**Picking a crystal by its density from among crystals of space group P6_3/mmc**

Using r2SCAN in the unnamed plane-wave code, I searched 16 crystals of space group P6_3/mmc for a density of 5.69 g/cm³, within 0.40 g/cm³, one calculation at a time.

The mean atomic mass is already known for all candidates, as listed here:

| candidate | mean atomic mass (u) |
|---|---|
| ZnO | 40.69 |
| Al | 26.98 |
| HfH3 | 45.38 |
| BeTe | 68.31 |
| MoS2 | 53.36 |
| KI | 83.00 |
| W | 183.84 |
| Y2Sn | 98.84 |
| BN | 12.41 |
| PbS | 119.63 |
| KCl | 37.27 |
| Ti3Al | 42.65 |
| Cs3Sc2Br9 | 86.27 |
| Zr3O | 72.42 |
| BaS | 84.70 |
| Hf | 178.49 |

To pick the next candidate, I leaned on a pattern seen in earlier results for crystals of space group P6_3/mmc: where the mean atomic mass is higher, the density is mostly higher as well.

1. I started with Hf, which gives 13.16 g/cm³.
2. The result is above the target, so I picked Cs3Sc2Br9, whose mean atomic mass is lower at 86.27 u. It gives 3.96 g/cm³.
3. A straight line through the last two results puts the target at a mean atomic mass of about 103.61 u. Of the remaining candidates, Y2Sn comes nearest (98.84 u), and it gives 5.95 g/cm³.

With this, the search is over: this crystal is the one I was after.